# Identification of a crystal with a specified effective electron mass among crystals that contain nitrogen

Among 14 crystals that contain nitrogen, a crystal is sought whose effective electron mass is 0.277 mₑ, to within 0.050 mₑ. For this purpose the effective electron mass is calculated candidate by candidate with r2SCAN using GPAW. Values of the band gap are available from earlier calculations for all candidates and are summarised in the following table.

\begin{tabular}{lrr}
\hline
candidate & structure & band gap (eV) \\
\hline
As3N5 & Imm2 & 1.6 \\
AlIn3N4 & C2/m & 1.1 \\
ScGaInN3 & P3m1 & 2.1 \\
AlBN2 & Pca2\_1 & 5.3 \\
Sc5AlInN7 & Cm & 1.2 \\
Si5SnN8 & Pm & 3.6 \\
Sr2CrN3 & P-1 & 0.9 \\
ScIn2N3 & Cmc2\_1 & 1.9 \\
YAlIn2N4 & Pmm2 & 0.7 \\
Sr4MgZnN4 & Cmmm & 0.5 \\
CsN3 & P4/mmm & 4.2 \\
Hf3Si3N8 & C2 & 2.2 \\
Al2InP2N & Pm & 0.5 \\
NaNO2 & Imm2 & 2.9 \\
\hline
\end{tabular}

Among crystals that contain nitrogen, earlier results indicate that the effective electron mass is mostly larger where the band gap is larger. The candidates are selected with this in mind.

A value of 0.410 mₑ results for ScGaInN3, the first candidate. To lower the result, a crystal with a smaller band gap is required, and ScIn2N3, with 1.9 eV, is selected. It gives 0.359 mₑ. The value is too high. The next candidate is therefore As3N5, whose band gap is smaller, at 1.6 eV, and for which 0.260 mₑ is obtained. This crystal is therefore the one that was sought, and the search ends.